Using Quantum ESPRESSO 7.5 with PBEsol, the refractive index was computed candidate by candidate to find which of 9 crystals that contain lithium comes to 2.00 within 0.03. Before these calculations, the structures had been relaxed with PBE.

From earlier calculations, the band gap is already known for every candidate. These values are collected below.

| candidate | structure | band gap (eV) |
|---|---|---|
| Li2Se | antifluorite | 2.8 |
| Li2HfF6 | P-31m | 7.6 |
| NaLiPtH4 | I-4m2 | 2.1 |
| LiI | wurtzite | 4.2 |
| Li2PtH4 | I4/mmm | 1.8 |
| Li2S | antifluorite | 3.2 |
| LiF | rock salt | 8.7 |
| NaLi3F4 | Pm-3m | 7.5 |
| Li2ZrF6 | P-31m | 6.7 |

Among crystals that contain lithium, a larger band gap has mostly gone with a lower refractive index in earlier results, and the choice of candidates follows this trend.

To begin, Li2ZrF6 is taken, giving a refractive index of 1.53. Since the value is below the target, the next choice is Li2Se, whose band gap is smaller at 2.8 eV. The result is 2.10. A straight line through the last two results puts the target at a band gap of about 3.5 eV. Of the remaining candidates, Li2S comes nearest (3.2 eV) and gives 1.99. Thus Li2S is the crystal sought, with 1.99, found in three runs.